Among 8 crystals of three elements, we look for one with a minimum optical phonon frequency of 131 cm⁻¹, within 4 cm⁻¹. The minimum optical phonon frequency is calculated for one candidate at a time with r2SCAN in GPAW.

For each of the candidates, the volume per atom is known from previous calculations:

```
candidate	structure	volume per atom (Å³)
MgAuSb	half-Heusler	22.7
Al5AsP4	I-4	21.0
VAlCo2	Heusler	11.8
Al2CoRu	P4/mmm	12.4
ZnCo2Ge	Heusler	11.5
NaLi2Pb	Heusler	21.4
Y3InC	Pm-3m	23.7
AgBiSe2	R-3m	24.8
```

Earlier results for crystals of three elements show that those with a larger volume per atom mostly have a lower minimum optical phonon frequency. This trend guides the choice among the candidates.

First in line is ZnCo2Ge, with a result of 202 cm⁻¹. The last result lies above the target, which calls for a larger volume per atom. The candidate Al5AsP4, at 21.0 Å³, yields 148 cm⁻¹. Following a straight line through the latest pair of results gives a volume per atom of about 24.0 Å³. At 23.7 Å³, Y3InC is the closest candidate left, and it gives 100 cm⁻¹. A linear estimate from the two latest results suggests a volume per atom of roughly 22.0 Å³. Among those not yet tried, NaLi2Pb is nearest, with 21.4 Å³. Its result is 132 cm⁻¹. The value now falls within the accepted range around the target, so this is the crystal the search was after.